Among 8 crystals that contain arsenic, one with a transverse speed of sound of 3.112 km/s, within 0.100 km/s, was sought. Candidates were calculated one after another with PBEsol+D3(BJ) in GPAW 26.7.0.

Earlier calculations had already given the mean nearest-neighbour distance for every candidate. These values are shown in the table.

```
candidate        mean nearest-neighbour distance (Å)
CsSnAs (P6_3mc)                                 2.95
B2AsP (P-4m2)                                   1.98
AlAs (wurtzite)                                 2.44
B2SbAs (P-4m2)                                  2.12
Al2AsP (Pmn2_1)                                 2.37
Al3AsP2 (P3m1)                                  2.37
GaAs (wurtzite)                                 2.44
B12AsP (R3m)                                    1.76
```

Among crystals that contain arsenic, a larger mean nearest-neighbour distance had mostly gone with a lower transverse speed of sound in earlier results. The search used this as a guide, within crystals that contain arsenic only. Candidate 1, B12AsP, gave a transverse speed of sound of 7.588 km/s. Above target, so the search moved to a larger mean nearest-neighbour distance: AlAs (2.44 Å) gave 3.155 km/s. The match was found here, after two runs.